This entry determines the biaxial strain in the (0001) plane at which Si3Ge (P3m1) attains a density of 3.102 g/cm³, within a tolerance of 0.009 g/cm³. The calculations use r2SCAN and were run in VASP. Only the settings -1.6, -0.8, 0, +0.8 and +1.6 % are accessible to calculation.

The initial run is made at 0 %. It gives 3.149 g/cm³. The next run uses +1.6 % and gives 3.064 g/cm³. This setting was chosen because the value so far was too high, and stretching a crystal usually lowers its density. Drawing a straight line through the two most recent results, one expects the target at roughly +0.88 %. At +0.8 %, the nearest setting to this, the value is 3.107 g/cm³. The result is thus close enough to the target, and the search is complete after three runs.